The question here is at which strain along [010] under uniaxial stress the volume per atom of AlGa3O6 (Cm) reaches 11.01 Å³, within 0.01 Å³, and we answer it with GFN1-xTB calculations in tblite. What we have to work with is a fixed set of settings, namely -1.6, -0.8, 0, +0.8 and +1.6 %.

We start at 0 %, which gives 11.06 Å³. What we have so far is too high. Physics helps here: stretching a crystal usually gives it more volume. Following that, the next setting is -1.6 %, and it gives 10.97 Å³.

The linear estimate from the last two runs is about -0.89 %. We take -0.8 %, as close as we can get, which gives 11.01 Å³. That result is within the tolerance, and the search ends.